For GeSnO4 (P2/c), the band gap depends on the biaxial strain in the (100) plane. The aim is a band gap of 1.88 eV, within 0.02 eV. We calculate it with PBEsol in the unnamed plane-wave code. The choice of setting is limited. A run can be made at -3.6, -2.4, -1.2 and 0 % only.

The first setting is 0 %. It gives 1.56 eV.
The value from the first run is too low. That run used the outermost setting, so nothing lies further in that direction. We therefore turn to -2.4 %, and obtain 1.81 eV.
A straight line through the last two runs reaches the target at about -3.1 %. The nearest available setting is -3.6 %. It gives 1.89 eV.
This is within the tolerance. No further run is needed.

All runs are collected in the following table. They appear in the order of calculation.

```
strain (%)  band gap (eV)
0                    1.56
-2.4                 1.81
-3.6                 1.89
```